Search over share of N replaced by S for a target lattice parameter a in SiGeN2O (P2_1)

The task is to find the share of N replaced by S at which the lattice parameter a of SiGeN2O (P2_1) reaches 5.46 Å, within 0.01 Å, using CHGNet 0.3.0 calculations in the chgnet package. Only the settings 0, 8.33, 12.5 and 25 % were available for the runs.

With the setting at 0 %, the first result is 5.41 Å. With the first setting already at the limit of the range and its result too low, every remaining candidate lies on one side. Next in line is 8.33 %, with a result of 5.46 Å. With 5.46 Å at 8.33 %, the target is met after two runs.